# Band gap across crystals of space group P2_1/m that contain oxygen: searching for a target value

We have 13 crystals of space group P2_1/m that contain oxygen and want the one whose band gap is 4.89 eV, give or take 0.10 eV. Each candidate is calculated separately with r2SCAN in the unnamed code.

From earlier calculations we already know the mean nearest-neighbour distance of each candidate:

| candidate | mean nearest-neighbour distance (Å) |
|---|---|
| MgGeO2 | 1.906 |
| CsAsH2O4 | 1.493 |
| BeAl2O4 | 1.702 |
| Zr2N2O | 2.082 |
| CsPH2O4 | 1.467 |
| BaTiO3 | 1.976 |
| PbSO3 | 1.743 |
| ZnPbO2 | 2.032 |
| PbTiO3 | 1.915 |
| Sc2Si2O7 | 1.691 |
| CdSO3 | 1.689 |
| NaHO | 1.403 |
| SrSO3 | 1.752 |

What helps in picking candidates is that, for crystals of space group P2_1/m that contain oxygen, earlier results mostly pair a larger mean nearest-neighbour distance with a smaller band gap.

The first candidate is MgGeO2, and its band gap comes out at 2.80 eV. To bring the value up, the next candidate needs a smaller mean nearest-neighbour distance. That is CsAsH2O4, with 1.493 Å, which gives 4.82 eV. So this crystal is the one, found after two runs.